We look for the biaxial strain in the (0001) plane that brings the mean nearest-neighbour distance of Lu2Zn17 (R-3m) to 2.5827 Å, to within 0.0009 Å, with r2SCAN calculations run in the unnamed code. You can run the calculation at 0, +0.8, +1.6 and +2.4 %, but at no other setting.

The first run, at 0 %, gives 2.5770 Å. So far the result is too low, and stretching a crystal usually moves its atoms apart. The search therefore moves to +1.6 % and obtains 2.5854 Å. The linear estimate from the last two runs is about +1.09 %, so the next run is at +0.8 %, the closest available setting: 2.5810 Å. The target 2.5827 Å is bracketed by the neighbouring settings +0.8 % and +1.6 %, but neither result is close enough, so the search stops without a hit. +0.8 % is closest at 2.5810 Å. Interpolating linearly yields about +1.11 %.